Search over biaxial strain in the (100) plane for YVO4 (I4_1/amd). Target minimum direct gap: 2.88 eV within 0.01 eV. Each run is a PBEsol calculation in VASP. The choice is limited to -2, -1, 0, +1 and +2 %. Runs at other settings are not possible.

The first run is at 0 %. It gives 2.90 eV. Above target. With one point the trend is unknown, so +1 % is tried next. Result: 2.87 eV. The value is within the tolerance. The target was 2.88 eV. Runs made: two runs.